Setting the uniaxial stress of Fe5CoNiPt (P4/mmm) by varying the strain along [010] under uniaxial stress

At which strain along [010] under uniaxial stress does the uniaxial stress of Fe5CoNiPt (P4/mmm) reach 0.3 GPa, within 0.1 GPa? Calculations with PBEsol in VASP 6.6.1 answer this. Runs can only be done at -1.6, -0.8, +0.8 and +1.6 %. Nothing in between is available.

At -1.6 %, the first calculation yields -0.7 GPa. We know that more stretching needs more tensile stress. With the value so far too low, the next setting to try is +0.8 %. It gives 0.4 GPa. That is close enough to the target of 0.3 GPa, so the search stops here after two runs. An exact value of 0.3 GPa would lie at about +0.582 %, by interpolation between runs.